We want to know at which biaxial strain in the (100) plane the effective hole mass of InS (Pnnm) comes to 0.56 mₑ, allowing 0.01 mₑ either way. PBE calculations in Quantum ESPRESSO will tell us. You can only run the calculation at the following settings: 0, +1.2, +2.4 and +3.6 %.

Starting at 0 %, we obtain 0.67 mₑ. With +2.4 %, the next run gives 0.56 mₑ. This is the only direction left, because the first run used the last setting at one end of the range and its value was too high. That meets the target of 0.56 mₑ within the tolerance, and the search ends.